**Screening films that contain sulfur for a specified ionisation energy**

The question was which of 14 films that contain sulfur has an ionisation energy of 4.643 eV, within 0.090 eV. The ionisation energy was calculated with PBEsol in VASP, for one candidate at a time. The calculations were done on structures that had previously been relaxed with PBE. Listed below is the band gap of each candidate, taken from earlier calculations.

```json
[
  {"candidate": "NaS(10-10)", "crystal structure": "P-62m", "film": "17.7 Å", "band gap (eV)": 0.3},
  {"candidate": "LiScS2(11-20)", "crystal structure": "R-3m", "film": "5.5 Å", "band gap (eV)": 1.0},
  {"candidate": "KTiS2(11-20)", "crystal structure": "R-3m", "film": "3.7 Å", "band gap (eV)": 0.2},
  {"candidate": "CdHgSeS(11-20)", "crystal structure": "P3m1", "film": "4.3 Å", "band gap (eV)": 1.8},
  {"candidate": "Li2Ga2Se3S(11-20)", "crystal structure": "–", "film": "8 Å, S at the surface", "band gap (eV)": 1.4},
  {"candidate": "Cd3TeSeS(100)", "crystal structure": "Imm2", "film": "4.4 Å", "band gap (eV)": 1.6},
  {"candidate": "Pb3Te2S(10-10)", "crystal structure": "P-3m1", "film": "11.7 Å", "band gap (eV)": 0.4},
  {"candidate": "Li4SiGeS6(010)", "crystal structure": "Cm", "film": "5.9 Å", "band gap (eV)": 2.4},
  {"candidate": "MgS(10-10)", "crystal structure": "P6_3mc", "film": "10.5 Å", "band gap (eV)": 0.3},
  {"candidate": "Na2S(010)", "crystal structure": "Pnma", "film": "10.8 Å", "band gap (eV)": 1.8},
  {"candidate": "Ga2S3(010)", "crystal structure": "Cc", "film": "13.1 Å", "band gap (eV)": 1.7},
  {"candidate": "Ge2TeS(010)", "crystal structure": "Cm", "film": "8.1 Å", "band gap (eV)": 0.9},
  {"candidate": "Ti3S2O4(001)", "crystal structure": "–", "film": "7 Å, S at the surface", "band gap (eV)": 1.1},
  {"candidate": "BiSbTe2S(010)", "crystal structure": "C2/m", "film": "8.4 Å", "band gap (eV)": 0.9}
]
```

The candidates were chosen with the help of earlier results for films that contain sulfur, in which a larger band gap mostly goes together with a higher ionisation energy. The search was started with NaS(10-10), which gave 3.776 eV. To bring the result up, Ge2TeS(010) was taken next, as its band gap of 0.9 eV is larger. It gave 4.977 eV. Too high a result was obtained, and the next candidate, Pb3Te2S(10-10), was picked for its smaller band gap of 0.4 eV. Its result is 4.613 eV. This agrees with the target of 4.643 eV within the tolerance, and the search was concluded with this crystal. In total, three runs were made.